Tuning the density of HfGeSnC (R3m) through the pressure

The task was to set the pressure so that HfGeSnC (R3m) had a density of 7.76 g/cm³, within 0.01 g/cm³. Calculations with PBEsol in SIESTA answered it. Runs were possible only at 0, 1, 2 and 3 GPa.

The search began at 2 GPa, which gave 7.84 g/cm³. The current value was too high. The next step followed from the fact that pressure raises the density. We chose 1 GPa. It gave 7.76 g/cm³. This was within the tolerance. The search stopped.